### Choosing the strain along [001] under uniaxial stress that gives GaInCu2Se4 (I-4) a target mean nearest-neighbour distance

For GaInCu2Se4 (I-4), we look for the strain along [001] under uniaxial stress at which the mean nearest-neighbour distance comes to 2.438 Å, allowing a deviation of 0.001 Å. Each run uses PBEsol in GPAW. Calculations are available only at the following settings: 0, +1.5, +3 and +4.5 %.

To start, we try 0 %, which gives 2.426 Å. Physics tells us that stretching a crystal usually moves its atoms apart. With the current value too low, the search moves to +3 %, which gives 2.434 Å. Next, a straight line through the two latest points suggests about +4.5 %. The nearest available choice, +4.5 %, yields 2.438 Å. This is within the tolerance, so the search ends.